## Matching the in-plane stress of AlBN2 (P3m1) to a target value through the biaxial strain in the (10-10) plane

For AlBN2 (P3m1), the biaxial strain in the (10-10) plane giving an in-plane stress of −13.92 GPa (within 1.00 GPa) is determined by a series of PBEsol runs in VASP. No settings other than -2.4, -1.2, +1.2 and +2.4 % were considered in the runs.

At −1.2 %, the first run yields −6.81 GPa. So far the value is too high. −2.4 % is tried next, since more stretching needs more tensile stress. It gives −13.62 GPa. This result lies within the tolerance, so no further runs are made.